We require the pressure that brings the Fermi velocity of TiPt (CsCl type) to 4.09 ×10⁵ m/s (tolerance 0.01 ×10⁵ m/s). Runs were made with Quantum ESPRESSO at the PBEsol level. Only the settings 0, 3, 6 and 9 GPa are available for calculation.

We began at 0 GPa, which gives 3.98 ×10⁵ m/s. The first result, taken at the end of the range, falls short of the target. That leaves settings on one side only, and 3 GPa is tried next, giving 4.03 ×10⁵ m/s.

On a linear estimate the target lies at roughly 6.6 GPa, so the next run was at 6 GPa. It gives 4.08 ×10⁵ m/s. This is within tolerance of the target, so the search ends after three runs.

The following table summarises every run, in the sequence in which each was made.

```
pressure (GPa)  mean Fermi velocity (×10⁵ m/s)
0                                         3.98
3                                         4.03
6                                         4.08
```